Screening of crystals that contain barium by minimum direct gap

Goal: find among 12 crystals that contain barium one with a minimum direct gap of 1.0 eV within 0.1 eV. Candidates are calculated one after another using PBEsol in VASP 6.6.1. Table of mean nearest-neighbour distances, one per candidate, from earlier calculations:

```
candidate    structure  mean nearest-neighbour distance (Å)
Ba2TiPbO6         P4mm                                2.141
Ba2HfSe2S2      I4/mmm                                2.723
BaHfS3            P4mm                                2.664
BaMoS4          I4_1/a                                2.351
BaCaBr2F2          R3m                                2.637
BaLi2S2          P-3m1                                2.557
BaHgO2          P3_121                                2.166
K5Ba2Sb3        I4/mmm                                3.585
BaSr2TiCrO8        R3m                                1.895
Ba4Zr3TiO12     P4/mmm                                2.213
BaCaZrHfO6       F-43m                                2.227
BaCaMg4Sb4        P2/m                                2.950
```

Guide for this search: among crystals that contain barium, those with a larger mean nearest-neighbour distance mostly have a smaller minimum direct gap. This comes from earlier results.

The first candidate is K5Ba2Sb3. Its minimum direct gap comes out as 0.6 eV.

That is too low. Next comes a crystal with a smaller mean nearest-neighbour distance: BaCaMg4Sb4, at 2.950 Å. It gives 0.8 eV.

The two latest results on a straight line point to a mean nearest-neighbour distance near 2.315 Å. Of the remaining crystals, BaMoS4 is closest, with 2.351 Å. It gives 1.0 eV.

This crystal fits. The search is complete after three runs.